# SiO2 (P3_121): the pressure that gives a chosen lattice parameter a

Goal: the pressure at which the lattice parameter a of SiO2 (P3_121) reaches 4.499 Å, within 0.020 Å. Calculations use LDA in VASP. The choice is limited to 0, 3, 6, 9 and 12 GPa. Runs at other settings are not possible.

The first run is at 0 GPa. It gives 4.877 Å. Pressure usually shortens the lattice parameters. The value so far is too high. So 6 GPa is tried next. It gives 4.651 Å. By a straight line through the last two results, the target lies near 10.0 GPa. 9 GPa is the closest setting available. It yields 4.571 Å. A straight line through the last two runs reaches the target at about 11.7 GPa. The nearest available setting is 12 GPa. It gives 4.501 Å. The target was 4.499 Å. This result is within the tolerance. No further runs are needed.

Each run from the steps above is listed here. The order is the order of the runs.

| pressure (GPa) | a (Å) |
|---|---|
| 0 | 4.877 |
| 6 | 4.651 |
| 9 | 4.571 |
| 12 | 4.501 |